Which of the crystals that contain selenium has the wanted effective electron mass

The target is an effective electron mass of 0.40 mₑ, within 0.02 mₑ. The candidates are 12 crystals that contain selenium. They are calculated one after the other with PBEsol in CP2K. These calculations start from structures already relaxed with PBE. The band gap of every candidate has been calculated before. These values appear in the table.

| candidate | structure | band gap (eV) |
|---|---|---|
| ZnCd3Te2Se2 | Cmm2 | 0.325 |
| NaBiSeS | Pmn2_1 | 0.788 |
| Zn8Te3Se3S2 | Pm | 0.299 |
| Cd6Te5Se | P31m | 0.382 |
| CsCrP2Se7 | C2 | 0.726 |
| Zn4CdSeS4 | R3m | 0.490 |
| MgMn2Se3 | Cmcm | 0.723 |
| Li4Ge2Se5S | P1 | 1.551 |
| YTlSeO | Pmm2 | 0.390 |
| Li2GeSe2S | Cc | 1.581 |
| Li2GeSeS2 | Cc | 1.807 |
| Li2GeSe3 | Cc | 1.485 |

Among crystals that contain selenium, those with a larger band gap mostly have a larger effective electron mass. We use this trend to choose the next candidate.

The search begins with Zn4CdSeS4. The result is 0.11 mₑ. This is too low. The next candidate should have a larger band gap. Li2GeSe3, at 1.485 eV, gives 0.33 mₑ. By a linear estimate, the target corresponds to a band gap of about 1.802 eV. Among those left, Li2GeSeS2 (1.807 eV) is closest. The calculation gives 0.46 mₑ. The last two results, joined by a straight line, suggest a band gap of about 1.658 eV. Next is Li2GeSe2S, whose band gap of 1.581 eV comes nearest. It gives 0.39 mₑ. Its result lies within the tolerance of the target value, 0.40 mₑ. This crystal is the one sought.